**Step by step: reaching a chosen lattice parameter a in PtSi (Pnma) by changing the share of Si replaced by Sb**

Our question is simple to state: what share of Si replaced by Sb brings the lattice parameter a of PtSi (Pnma) to 5.649 Å, to within 0.020 Å? Calculations with PBE in VASP will tell us. Runs are available at 0, 6.25, 12.5 and 25 % and at no other settings.

The first run, at 12.5 %, gives 5.838 Å.

That is too high. With one run we cannot yet tell which way to go, so we try 0 % next and get 5.657 Å. This lies within the tolerance, so we are done.